The question here is which biaxial strain in the (100) plane sets the strain normal to the plane of AlGa4N5 (I-4m2) to 0.941 %, within 0.090 %, and we answer it with SevenNet-l3i5 calculations in SevenNet. Only the settings -1.5, -0.75, +0.75 and +1.5 % are open to calculation.

We start at +1.5 % and obtain −0.829 %. The value so far is too low. Since a crystal that is stretched in a plane usually gets thinner across it, the next run moves to −0.75 %, which gives 0.453 %. The last two runs, joined by a straight line, point to about −1.61 %. At −1.5 %, the nearest available setting, the result is 0.931 %. This lies within the tolerance of the target, so the search ends.